# The density of MgGeO3 (Cmcm) as a function of biaxial strain in the (010) plane: locating the target

We want the biaxial strain in the (010) plane at which the density of MgGeO3 (Cmcm) comes to 5.23 g/cm³, give or take 0.02 g/cm³, and we are finding it with vdW-DF-cx in SIESTA. The available settings are -2, -1, 0, +1 and +2 %, and nothing in between can be run.

Starting from 0 %, we get 5.07 g/cm³. Our current value is too low, and stretching a crystal usually lowers its density. That tells us which side to search, so the next setting was −1 %, giving 5.15 g/cm³. Following a straight line through the last two runs, the target should be near −2.0 %. At −2 %, the nearest setting available, we get 5.24 g/cm³. That is within the tolerance, so the search ends here after three runs.